### How the pressure sets the mean nearest-neighbour distance of Y2GaInO6 (R3)

The question is simple: for which pressure does the mean nearest-neighbour distance of Y2GaInO6 (R3) come to 2.0798 Å, within a margin of 0.0030 Å? Calculations with LAK in VASP supply the answer. Any answer has to come from a short list, since runs are available at 0, 4, 8, 12 and 16 GPa and nowhere in between.

At 0 GPa, the starting point, the result is 2.0975 Å. At this point the value is too high. It is well established that pressure usually brings the atoms closer together, so 8 GPa is the sensible next step. It gives 2.0639 Å. Drawing a straight line through the two most recent results puts the target near 4.2 GPa. We run at 4 GPa, the closest setting on offer, and get 2.0804 Å. Close enough to the target of 2.0798 Å, that result ends the search.